Finding the biaxial strain in the (0001) plane that sets the volume per atom of Co2Cu2Ag (R-3m)

This search looks for the biaxial strain in the (0001) plane at which the volume per atom of Co2Cu2Ag (R-3m) comes to 12.563 Å³, within 0.030 Å³. Each run uses PET-OMat-S in UPET. Only the values -1.2, 0, +1.2 and +2.4 % can be sampled in the calculations.

The first run, at 0 %, gives 12.743 Å³. The last value was too high. It is known that stretching a crystal usually gives it more volume. This points to −1.2 % as the next setting. The run gave 12.550 Å³. The value is within the tolerance. No further runs are needed. The search took two runs.